## Searching elemental crystals for a wanted elastic constant C11

This search covers 13 elemental crystals. The goal is an elastic constant C11 of 115.1 GPa, within 10.0 GPa. Candidates are calculated one at a time with CHGNet 0.3.0 in the chgnet package. For each candidate, the mean nearest-neighbour distance is already known from previous calculations. The table collects them.

| candidate | mean nearest-neighbour distance (Å) |
|---|---|
| Si (I4/mmm) | 2.3697 |
| Te (Pm-3m) | 3.1933 |
| W (bcc) | 2.7586 |
| Y (fcc) | 3.5976 |
| Mn (bcc) | 2.4225 |
| La (hcp) | 3.7645 |
| Rh (fcc) | 2.7201 |
| Al (hcp) | 2.8270 |
| Hf (fcc) | 3.1636 |
| Bi (bcc) | 3.4732 |
| Cu (fcc) | 2.5576 |
| Si (diamond) | 2.3647 |
| Ac (fcc) | 4.0057 |

The choice is guided by earlier results for elemental crystals. In those, the mean nearest-neighbour distance and the elastic constant C11 mostly move in opposite directions. A larger mean nearest-neighbour distance therefore points to a lower elastic constant C11.

The first calculation is for Y. It gives 43.3 GPa. The last result is too low. We therefore try Te, whose mean nearest-neighbour distance of 3.1933 Å is smaller. This gives 44.3 GPa. This is too low. So we pick a crystal with a smaller mean nearest-neighbour distance: W, with 2.7586 Å. It gives 321.5 GPa. Draw a straight line through the last two points. It meets the target at a mean nearest-neighbour distance of about 3.0823 Å. We take Hf, with 3.1636 Å, which gives 115.0 GPa. This crystal meets the tolerance. The search ends after four runs.